Matching a target substitution energy within point defects in crystals that contain ruthenium

One at a time, candidates from 8 point defects in crystals that contain ruthenium are calculated with PET-OMat-S in UPET 0.3.1, until one shows a substitution energy of 1.71 eV within 0.10 eV.

The table below lists the change in volume per atom of every candidate, taken from earlier calculations.

```
candidate   crystal structure                      defect  change in volume (%)
NiRuSi4                P4/mmm  Pt-doped, cell of 24 atoms                  0.65
BaCuRuAs2               I-4m2  Ca-doped, cell of 25 atoms                 −2.26
RuMo                  WC type  Nb-doped, cell of 36 atoms                  0.55
CoNi2RuSi8               P2/m  Zn-doped, cell of 24 atoms                  2.53
RuS2                     Pa-3  As-doped, cell of 24 atoms                  1.37
TiRuO4                   Cmmm  In-doped, cell of 24 atoms                  3.24
NbRu2Mo                P4/mmm   V-doped, cell of 32 atoms                 −0.95
Ru2B3                P6_3/mmc  Ni-doped, cell of 40 atoms                 −0.57
```

In earlier results for point defects in crystals that contain ruthenium, change in volume per atom and substitution energy have mostly risen together, a larger change in volume per atom going with a higher substitution energy. This helps decide which candidate to try. For the first candidate, Nb-doped RuMo, the result is −0.02 eV. The result is below the target. The next candidate, Zn-doped CoNi2RuSi8, has a larger change in volume per atom of 2.53 % and gives 2.41 eV. By a linear estimate from the last two results, the target lies near a change in volume per atom of 1.96 %. The closest remaining candidate is As-doped RuS2 (1.37 %), which gives 0.67 eV. The search ended without a match. Judging by the results so far and the rule that guided the search, the wanted crystal should have a change in volume per atom between 1.37 % and 2.53 %, but none of the untried candidates falls in that range. The closest result was that of Zn-doped CoNi2RuSi8, at 2.41 eV.